## Setting the maximum zone-centre phonon frequency without LO shift of In6AsP5 (C222) through adjustment of the biaxial strain in the (001) plane

For In6AsP5 (C222), the biaxial strain in the (001) plane is sought at which the maximum zone-centre phonon frequency without LO shift equals 335.0 cm⁻¹ within 0.6 cm⁻¹. The search uses PET-MAD-S 1.6 as implemented in UPET. Runs may be carried out at -2.4, -1.6, -0.8 and 0 %, and at no other settings.

At 0 %, the starting point, the result is 323.7 cm⁻¹. The first run was made at one end of the range of settings, and its value came out too low. Only settings on one side of it therefore remain, so -1.6 % was run next, giving 330.7 cm⁻¹.

The last two points, joined by a straight line, meet the target at around -2.58 %. Taking the nearest available setting, -2.4 %, the result is 335.4 cm⁻¹. This run, at -2.4 %, gives 335.4 cm⁻¹, which is close enough to 335.0 cm⁻¹. The search took three runs.